The density of Si3Ge (Pmn2_1) is calculated at several values of biaxial strain in the (001) plane with LDA in CP2K 2026.2, until it reaches 3.233 g/cm³ to within 0.006 g/cm³. The settings open to calculation are limited to -1.5, -0.75, 0, +0.75 and +1.5 %.

The initial calculation, at 0 %, returns 3.246 g/cm³.
At this stage the result is too high. It is known that stretching a crystal usually lowers its density, so the search moved to +0.75 %, which gave 3.216 g/cm³.
No setting meets the tolerance. The target of 3.233 g/cm³ lies between the results for the neighbouring settings 0 % and +0.75 %, but neither is close enough. The nearer is 0 %, with 3.246 g/cm³, and a straight line between the two results reaches the target at about +0.32 %.